Matching a wanted longitudinal speed of sound among crystals that contain nitrogen

Which of 12 crystals that contain nitrogen has a longitudinal speed of sound of 7.261 km/s, within 0.100 km/s? We calculate the longitudinal speed of sound of one candidate at a time with PET-MAD-S 1.6 in UPET. We already know the mean atomic mass for all candidates. Here are the values.

| candidate | mean atomic mass (u) |
|---|---|
| TiTaN2 (P-6m2) | 64.21 |
| Sc2AlGa3In2N8 (C2/m) | 41.73 |
| ScAl2InN4 (R3m) | 33.72 |
| Hf2TiCN2 (Pm) | 74.15 |
| Sc6AlIn3N10 (Pm) | 39.06 |
| Co2NCl (P-4m2) | 41.83 |
| Sc4AlN5 (C2/m) | 27.68 |
| Zr2VCN2 (P3m1) | 45.57 |
| ZrHfN2 (R3m) | 74.43 |
| YScAlN3 (C2/c) | 33.81 |
| Zr3CN2 (P-3m1) | 52.28 |
| ZrHfCN (P-6m2) | 73.93 |

Earlier data on crystals that contain nitrogen suggest that the mean atomic mass and the longitudinal speed of sound move apart: a higher mean atomic mass mostly comes with a lower longitudinal speed of sound. The choice of candidates follows this.

We begin with YScAlN3, which gives 8.549 km/s. Too high. We turn to Zr2VCN2, whose mean atomic mass is higher at 45.57 u, and obtain 7.981 km/s. The last two results, joined by a straight line, suggest a mean atomic mass of about 60.48 u. Among those left, TiTaN2 (64.21 u) fits best. Its result is 7.119 km/s. Since the value lies below the target, we choose Zr3CN2 for its lower mean atomic mass, 52.28 u. Its result is 7.708 km/s. The search rule and the data collected over four runs agree on where to look: a mean atomic mass between 52.28 u and 64.21 u. The list of untried candidates, however, holds nothing in that interval, and the search ends there. Of all the crystals tested, TiTaN2 comes closest, with 7.119 km/s.